Which of 11 crystals of space group P4/mmm has an elastic constant C13 of 169.44 GPa, to within 5.00 GPa? The elastic constant C13 is obtained candidate by candidate from PBEsol calculations in the unnamed plane-wave code. From earlier calculations, the candidates have the following values of formation energy.

```
candidate	formation energy (eV/atom)
Ba2TaAlO6	-3.07
Ti2CuRu	-0.40
LaSc2S4Br	-1.90
Al2CuRu	-0.51
Nb3Co2Cu	-0.03
Nb2RuMo	-0.22
TaFePb2O6	-1.81
Ta2CoRu	-0.19
Ca6SiGeO2	-1.59
Ta5Mo3	-0.16
MgZn3O4	-1.71
```

Earlier results for crystals of space group P4/mmm show that those with a higher formation energy mostly have a higher elastic constant C13. This trend guides the choice of candidates.

The search begins with Nb2RuMo, whose elastic constant C13 comes out as 149.69 GPa. As the result falls short of the target, the next candidate has a higher formation energy. This is Nb3Co2Cu, at -0.03 eV/atom, which gives 167.89 GPa. This crystal is therefore the one sought, and the search ends.